### Setting the mean nearest-neighbour distance of InN (wurtzite) by adjusting the thickness of a film with (10-10) faces

This page records a search for the thickness of a film with (10-10) faces at which the mean nearest-neighbour distance of InN (wurtzite) comes to 2.0684 Å, with a tolerance of 0.0020 Å. All runs use r2SCAN+D3(BJ)-ATM in the unnamed plane-wave code. The runs are restricted to 6.1, 9.2, 12.3 and 15.3 Å. No other settings can be used.

We start at 9.2 Å, which gives 2.0937 Å.

Too high, then, and with one run there is no telling which direction helps. A run at 6.1 Å follows and yields 2.0685 Å.

This meets the target of 2.0684 Å within the tolerance, so no further runs are needed.